**Crystal selection by mean nearest-neighbour distance among crystals of space group P3m1**

Among 12 crystals of space group P3m1, a crystal with a mean nearest-neighbour distance of 2.15 Å (tolerance 0.02 Å) is sought. Each candidate is calculated separately with PBEsol in VASP.

Each candidate is listed with its mean atomic mass, which does not need to be calculated.

```
candidate    mean atomic mass (u)
Mg4TeSeS2                   45.99
GaCuSO                      45.33
BaCd2SeC                    90.63
Si3Ge9Sn4                   75.80
ZrHfSnPb3O9                 76.93
Si6Ge5Sn                    54.20
HgPb2S3                    118.53
FeCo2Ni                     58.10
AlGa4InSb6                  95.94
AlBSbP                      47.63
AlB2SbP2                    38.72
LuCdCuAs2                  100.15
```

In earlier results for crystals of space group P3m1, crystals with a higher mean atomic mass mostly also had a larger mean nearest-neighbour distance, and this is used to direct the search.

Candidate 1: FeCo2Ni. Calculated mean nearest-neighbour distance: 2.43 Å.

Since the value exceeds the target, the search moves to a lower mean atomic mass. GaCuSO, at 45.33 u, gives 2.10 Å.

Assuming a linear relation between the last two points gives 47.26 u. The remaining candidate closest to this in mean atomic mass is AlBSbP (47.63 u). Its value is 2.15 Å.

The search is complete: the crystal sought has been identified after three runs.